## Search across crystals that contain sodium for a given maximum zone-centre phonon frequency without LO shift

Which of the 8 crystals that contain sodium has a maximum zone-centre phonon frequency without LO shift of 385.12 cm⁻¹, to within 40.00 cm⁻¹? The maximum zone-centre phonon frequency without LO shift is calculated for one candidate at a time with PBE in the unnamed code.

Earlier calculations give the following values of mean nearest-neighbour distance for the candidates.

| candidate | mean nearest-neighbour distance (Å) |
|---|---|
| BaNaLaTeO6 (F-43m) | 2.16 |
| NaGaF4 (I-4m2) | 1.94 |
| NaHF2 (R-3m) | 1.45 |
| Na3AuI4 (R-3m) | 3.18 |
| NaSc2CuTe4 (P4/mmm) | 2.94 |
| Na2SO4 (Cmcm) | 1.75 |
| Na3LiI4 (R-3m) | 3.18 |
| BaNaTiBiO6 (F-43m) | 2.17 |

The choice of candidate is guided by earlier results for crystals that contain sodium: in these, the mean nearest-neighbour distance and maximum zone-centre phonon frequency without LO shift mostly move in opposite directions, so a larger mean nearest-neighbour distance points to a lower maximum zone-centre phonon frequency without LO shift.

The search starts with NaHF2. Its maximum zone-centre phonon frequency without LO shift comes out at 1474.78 cm⁻¹. The result lies above the target. We therefore move to a larger mean nearest-neighbour distance and try NaSc2CuTe4 (2.94 Å), which gives 238.53 cm⁻¹. Since the value is too low, BaNaTiBiO6 is tried next because of its smaller mean nearest-neighbour distance of 2.17 Å. Its result is 727.10 cm⁻¹. After three runs, the workflow stops without finding a suitable crystal. The rule that guided the search, taken together with the values obtained, places the required mean nearest-neighbour distance between 2.17 Å and 2.94 Å. No untried candidate lies within that interval. The nearest value came from NaSc2CuTe4, with 238.53 cm⁻¹.